### Locating the thickness of a film with (11-20) faces at which MgHgSe2 (R3m) attains a target band gap

This search seeks the thickness of a film with (11-20) faces for which MgHgSe2 (R3m) has a band gap of 1.45 eV, with a tolerance of 0.02 eV. Each run is a PBEsol calculation performed in GPAW 26.7.0. Calculations are available only at the following settings: 4.3, 6.4, 8.6 and 10.7 Å.

Starting at 10.7 Å, one obtains 1.17 eV. The initial calculation was made at an extreme setting and produced a value below the target. This leaves only settings on one side, and the search proceeds to 8.6 Å, for which the result is 1.39 eV. The last step moved in the right direction but not far enough. The next run is therefore made further on, at 4.3 Å, and gives 1.97 eV. The target lies between the results at 4.3 Å and 8.6 Å, so the next run is made at 6.4 Å, between the two. It gives 1.44 eV. The result lies within the tolerance, so the search is concluded.